This search covers 14 crystals of space group Pnma. The target is a formation energy of -1.720 eV/atom, within 0.100 eV/atom, and each candidate gets its own SevenNet-0+D3(BJ) run in SevenNet. Here is the volume per atom of each candidate, taken from earlier calculations.

```
candidate,volume per atom (Å³)
H3OF,8.039
BiSCl,25.208
Sb2Te3,31.593
BiSI,29.853
BiF3,13.400
SbSI,28.937
Sb2Se3,26.065
Sb2S3,22.741
BaO2,17.102
K2SnO3,17.670
Mg2SiO4,10.393
NbAsO5,16.304
MgSiO3,8.125
CO2,13.776
```

We use a trend from earlier results for crystals of space group Pnma: where the volume per atom is larger, the formation energy is mostly higher.

We calculate BaO2 first and get -1.971 eV/atom. Too low. Next is K2SnO3, whose volume per atom is larger, at 17.670 Å³. The result is -1.774 eV/atom. This is the crystal we wanted. We stop here.